Target: a minimum direct gap of 1.40 eV, within 0.20 eV. Candidates: 11 crystals of two elements. Method: PBE in ABINIT, one candidate per run. All calculations used geometries relaxed beforehand with PBE+D3(BJ).

The following table lists the candidates with their mean atomic masses, which are known beforehand.

\begin{tabular}{lr}
\hline
candidate & mean atomic mass (u) \\
\hline
HfS2 (CdI2 type) & 80.9 \\
Nb2O5 (C2/c) & 38.0 \\
SnSe2 (P6\_3mc) & 92.2 \\
Sb2S3 (R-3m) & 67.9 \\
MoSe2 (P6\_3/mmc) & 84.6 \\
InS (P-6m2) & 73.4 \\
GaTe (P-6m2) & 98.7 \\
AlCl3 (C2/m) & 33.3 \\
CaBr2 (Pnnm) & 66.6 \\
WS2 (R3m) & 82.7 \\
HfSe2 (CdI2 type) & 112.1 \\
\hline
\end{tabular}

Earlier results for crystals of two elements show that those with a higher mean atomic mass mostly have a smaller minimum direct gap. This guides the choice of candidates.

The search starts with SnSe2, which gives 0.53 eV. Too low. Moving to a lower mean atomic mass, the next run is HfS2 (mean atomic mass 80.9 u), with a result of 1.80 eV. A linear estimate from the last two results gives a mean atomic mass of roughly 84.5 u. The closest remaining candidate is MoSe2 (84.6 u), with a result of 1.46 eV. With this result the target of 1.40 eV is met. This is the crystal sought.